The aim is to find, among 12 crystals of four elements, one whose band gap is 1.76 eV to within 0.10 eV. Each candidate is calculated in turn with PBE+D3(BJ), using Quantum ESPRESSO. Before these calculations, all structures were relaxed with PBEsol. The table below lists the mean atomic mass of each candidate, which is already known.

| candidate | mean atomic mass (u) |
|---|---|
| Ba6SiSnO10 (I-42m) | 62.82 |
| Cd2HgSe2S (Imm2) | 102.57 |
| Zn3AlInO6 (R3m) | 39.45 |
| RbNaLi2O2 (Pmn2_1) | 25.72 |
| SrCaPb2S6 (I-42m) | 73.45 |
| Ba2ZnHgO4 (P4/mmm) | 75.58 |
| Ga2InAsN2 (P3m1) | 59.53 |
| Cd4AsPCl2 (P1) | 78.30 |
| Mg2GeSnO6 (R3) | 33.59 |
| MgZn2Be2O5 (Cm) | 25.31 |
| MgHgAsBr (R3m) | 94.93 |
| Zn3CdTe3Se (Pmm2) | 96.29 |

Among crystals of four elements, a higher mean atomic mass has mostly gone with a smaller band gap in earlier results. We use that to guide the choice. The search begins with SrCaPb2S6. Its band gap is 0.00 eV. Below the target. RbNaLi2O2 has a lower mean atomic mass, 25.72 u, and gives 1.70 eV. With that, the crystal we were after is found, after two runs.